The aim is to find the strain along [111] under uniaxial stress at which BP (zinc blende) has a mean nearest-neighbour distance of 1.9504 Å, within 0.0010 Å. The mean nearest-neighbour distance is calculated with PBE+D3 in SIESTA. The settings at which a run can be performed are -1.5, -1, -0.5 and 0 %, and no intermediate values are available.

At 0 %, the first calculation yields 1.9709 Å. So far the result is too high. It is known that stretching a crystal usually moves its atoms apart. The next setting is therefore -0.5 %, and it yields 1.9638 Å. The last two runs define a straight line that meets the target at about -1.44 %. At -1.5 %, the nearest setting available, the result is 1.9500 Å. The result matches 1.9504 Å within the tolerance. The search ends here.